At which share of I replaced by Br does the formation energy of Na2ReI6 (single layer) come to −0.9113 eV/atom, to within 0.0100 eV/atom? This is answered here by PBEsol calculations using VASP 6.6.1. The available settings are restricted to 0, 33.3, 50, 83.3 and 100 %.

At 33.3 %, a value of −0.7706 eV/atom is obtained. As the result is too high and a single run does not indicate the direction, a second calculation is performed at 83.3 %, yielding −0.9158 eV/atom. The tolerance is met, and no further runs are needed. In all, two runs were made. The exact target, −0.9113 eV/atom, corresponds to about 81.8 % when the runs are interpolated.